# Finding the thickness of a film with (001) faces that gives V2Cl (C222) a chosen density of states near the Fermi level

The question here is at which thickness of a film with (001) faces the density of states near the Fermi level of V2Cl (C222) reaches 1.714 states/eV per atom, within 0.050 states/eV per atom. I answered it with LDA calculations in CP2K. Before these calculations, all structures were relaxed with PBE. The set of possible settings is 5.7, 11.5, 17.2 and 23 Å, and no others can be run.

I started at 5.7 Å. This gives 2.430 states/eV per atom.

A value above the target at the end of the range leaves only one direction open. The run with 11.5 Å comes next and gives 1.728 states/eV per atom. The target of 1.714 states/eV per atom is met within the tolerance. The search took two runs.